At what strain along [001] under uniaxial stress does the density of SnGeSiC (Pmn2_1) reach 5.458 g/cm³, within 0.005 g/cm³? We answer this with LDA calculations in CP2K. Runs are limited to -2, -1, 0, +1 and +2 %, and no intermediate settings are available.

A first calculation is made at -2 % and gives 5.526 g/cm³. Physically, stretching a crystal usually lowers its density. As the value so far is too high, the next run was made with -1 %, which yields 5.503 g/cm³. A linear estimate from the last two results places the target near +1.0 %. We therefore run at +1 %, the closest available setting, and obtain 5.456 g/cm³. The result is within the tolerance of the target value, so no further runs are needed.

A summary of these runs, in the order in which they were performed, is given in the following table.

| strain (%) | density (g/cm³) |
|---|---|
| -2 | 5.526 |
| -1 | 5.503 |
| 1 | 5.456 |